At what biaxial strain in the (10-10) plane does the density of PbSb2O6 (P-31m) come to 6.73 g/cm³, within 0.01 g/cm³? Calculations with PBEsol in the unnamed code answer this. The available settings are limited to 0, +0.8, +1.6 and +2.4 %.

The first run, at +0.8 %, gives 6.80 g/cm³. Our current value is too high, and stretching a crystal usually lowers its density. The search therefore moves to +2.4 %, which gives 6.66 g/cm³. A straight line through the last two runs reaches the target at about +1.60 %. The nearest setting available is +1.6 %, which gives 6.73 g/cm³. This lies within the tolerance around the target of 6.73 g/cm³, and the search stops after three runs.